We have 15 crystals of space group C2/m and want one whose minimum direct gap is 3.11 eV, plus or minus 0.10 eV. One candidate at a time, we calculate it with PBEsol in VASP.

Earlier calculations give us the volume per atom for each candidate. They are collected here:

| candidate | volume per atom (Å³) |
|---|---|
| Lu2AlGaO6 | 10.80 |
| Li3In2CoO6 | 9.98 |
| Cd2Sn3O8 | 13.70 |
| BaW2Se6 | 27.55 |
| Mg5CdO6 | 10.02 |
| Sc2S3 | 20.48 |
| SiGe4 | 22.16 |
| Sc6GaInN8 | 11.20 |
| Ca2TiPtO6 | 11.09 |
| Ge2OF5 | 11.48 |
| Tl2CuAuO2 | 21.06 |
| NaTlSb2S4 | 23.83 |
| Pb5Se3S2 | 27.29 |
| Pb6Te3Se2S | 30.34 |
| La2YAg3O6 | 17.96 |

Earlier results for crystals of space group C2/m show that those with a larger volume per atom mostly have a smaller minimum direct gap. That gives us a way to choose the next candidate.

1. The first candidate is Ge2OF5, which gives 3.70 eV.
2. The value is above the target, so we move to La2YAg3O6, with its larger volume per atom of 17.96 Å³. It gives 3.05 eV.

That is within the tolerance, so this crystal is the one we were looking for, found after two runs.